Here the aim was a minimum direct gap of 0.81 eV, within 0.10 eV, among 12 crystals that contain sodium. Each candidate was calculated in turn at the PBE level in GPAW.

For each candidate, the table below lists the formation energy from earlier calculations.

```
candidate	structure	formation energy (eV/atom)
NaInCl4	R-3m	-1.2084
Na5AuSb2	R-3m	-0.4513
NaBiTe2	R-3m	-0.5396
KNa2PS4	I-42m	-0.9378
KNaH2S2	Pccm	-0.7266
NaBS2	R3m	-0.3148
NaScSn2O6	C2/m	-2.0067
KNa2Se3	Amm2	-0.8445
NaLiNbPS6	R3	-0.6481
NaInF4	R-3m	-2.5706
NaScZr2O6	Amm2	-3.0194
NaInBr4	R-3m	-0.9746
```

Guided by earlier results for crystals that contain sodium, candidates were chosen on the basis that a higher formation energy mostly goes with a smaller minimum direct gap among them.

For NaInF4, the first candidate, the calculated minimum direct gap is 4.19 eV. With the value above the target, we turned to NaBS2, whose formation energy is higher at -0.3148 eV/atom, giving 0.57 eV. Assuming a linear relation between the last two points, the target corresponds to a formation energy of roughly -0.4644 eV/atom. Among the candidates left, Na5AuSb2 is closest at -0.4513 eV/atom, and it yields 0.86 eV. Accordingly, this is the crystal being sought, found after three runs.